## Finding the biaxial strain in the (0001) plane that gives Nb2TeSe2S (P3m1) the wanted volume per atom

Goal: find the biaxial strain in the (0001) plane at which the volume per atom of Nb2TeSe2S (P3m1) is 21.39 Å³, give or take 0.02 Å³. The calculations are done with PBE+D3(BJ) in GPAW. Runs can only be done at the following settings: -0.5, 0, +0.5 and +1 %.

We start at +1 % and get 21.87 Å³. We know that stretching a crystal usually gives it more volume. With the current value too high, that points toward 0 %, which comes out at 21.54 Å³. A linear estimate from the last two runs gives about -0.45 %. The nearest setting we can use is -0.5 %, and it gives 21.38 Å³. That lands within the tolerance, so we are done after three runs.